We want the transverse strain of Hf3PbSe8 (Cmmm) at 0.26 %, within 0.03 %. Calculations with PBEsol in VASP 6.6.1 tell us which strain along [010] under uniaxial stress achieves this. The answer has to come from a fixed set of settings, because runs are possible only at -1.5, -0.75, +0.75 and +1.5 %.

At +0.75 %, our first run yields −0.14 %. The value so far is too low. Since a crystal that is stretched in one direction usually shrinks across it, we move to −1.5 %, which gives 0.33 %. The results at −1.5 % and +0.75 % enclose the target. A run at −0.75 %, between them, gives 0.16 %. No available setting meets the tolerance. The target of 0.26 % falls between −1.5 % and −0.75 %, of which −1.5 % comes closer with 0.33 %. Interpolating linearly between them, we expect the target at roughly −1.19 %.